This search covered 11 crystals that contain nickel and sought a mean nearest-neighbour distance of 3.030 Å, within 0.010 Å. Each candidate was calculated individually with r2SCAN using VASP 6.6.1. The previously known mean atomic mass of the candidates is tabulated below.

| candidate | structure | mean atomic mass (u) |
|---|---|---|
| Al4Co2Ni | Cm | 40.6 |
| NiSiGe | half-Heusler | 53.1 |
| Al2Ni2Cu3Ag | Pmm2 | 58.7 |
| Fe9Ni | P-6m2 | 56.1 |
| CoNiSi2 | Pmc2_1 | 43.4 |
| NbNi3 | I4/mmm | 67.2 |
| Ni3PdGe4 | Pm | 71.6 |
| Al6Ni5Rh | P4/mmm | 46.5 |
| Ta2Ni5Pd5 | Pmmm | 99.0 |
| Mn6NiIr | P-6m2 | 72.6 |
| In2NiSn | Heusler | 101.8 |

The selection relied on a trend observed earlier for crystals that contain nickel: where the mean atomic mass was higher, the mean nearest-neighbour distance was mostly larger as well.

1. The calculation for Fe9Ni, the first candidate, yielded 2.517 Å.
2. This result was too low, so a crystal with a higher mean atomic mass was taken next: In2NiSn, with 101.8 u, gave 3.025 Å.

This value fell within the tolerance, so the crystal was accepted and the search was concluded.